Which pressure gives ZnAlGaS4 (I-4) a density of 3.509 g/cm³, within 0.007 g/cm³, is determined here by calculations with PBEsol in VASP. Runs could be performed at 0, 0.5, 1 and 2 GPa and at no other settings.

To begin with, a run at 0.5 GPa gives 3.415 g/cm³. The value so far was too low. Since pressure raises the density, the next run moved to 2 GPa, which gave 3.513 g/cm³. That result is within the tolerance, and no further runs were needed.